## Screening crystals of two elements by band gap: a guide for beginners

This search asks which of 16 crystals of two elements reaches a band gap of 4.8 eV, with a tolerance of 0.2 eV. The calculations use HSEsol in VASP and treat the candidates one by one. Before these calculations, the crystal structures had already been relaxed with a different method, rVV10.

Before calculating anything, we collect the known mean atomic mass of every candidate in a table.

| candidate | structure | mean atomic mass (u) |
|---|---|---|
| ZnCl2 | R-3m | 45.4 |
| Sn2S3 | Pnma | 66.7 |
| VSe2 | CdI2 type | 69.6 |
| MgCl2 | R-3m | 31.7 |
| CoCl2 | C2/m | 43.3 |
| WTe2 | P6_3/mmc | 146.3 |
| MnCl2 | R-3m | 41.9 |
| SnO | P4/nmm | 67.4 |
| PbS | rock salt | 119.6 |
| SnS | Pnma | 75.4 |
| CdCl2 | R-3m | 61.1 |
| MnI2 | C2/m | 102.9 |
| SnO | Pmn2_1 | 67.4 |
| MnBr2 | R-3m | 71.6 |
| GeS | Pnma | 52.3 |
| WTe2 | CdI2 type | 146.3 |

Earlier results for crystals of two elements show that those with a higher mean atomic mass mostly have a smaller band gap, and we can use this to guide our choice.

To get started, we calculate SnO (P4/nmm) and obtain 0.8 eV. The result is too low. Following our rule, we turn to MgCl2, which has a lower mean atomic mass of 31.7 u, and obtain 6.6 eV. From a linear estimate based on the last two results, the target lies at a mean atomic mass of about 42.8 u. Among those left, CoCl2 is nearest (43.3 u) and gives 3.8 eV. Estimate by straight line: mean atomic mass ≈ 39.2 u. Next MnCl2 (41.9 u): 4.9 eV. That is close enough to 4.8 eV, which makes this crystal the one we wanted. We needed four runs to find it.